Goal: find the pressure at which the lattice parameter a of Sc4AlN5 (I4/mmm) reaches 3.1132 Å, within 0.0020 Å. We run r2SCAN calculations in the unnamed code. The only settings we can calculate are 0, 2.5, 5, 7.5 and 10 GPa.

First run at 0 GPa: 3.1426 Å. So far the value is too high, and pressure usually shortens the lattice parameters. This points to 5 GPa as the next setting. It gives 3.1190 Å. The last step goes the right way but not far enough. We move on to 7.5 GPa and get 3.1081 Å. The target of 3.1132 Å lies between the results for 5 GPa and 7.5 GPa, which are neighbouring settings, but neither result falls within the tolerance. The closest is 7.5 GPa, with 3.1081 Å. A straight line between the two results reaches the target at about 6.3 GPa. The search ends without a match.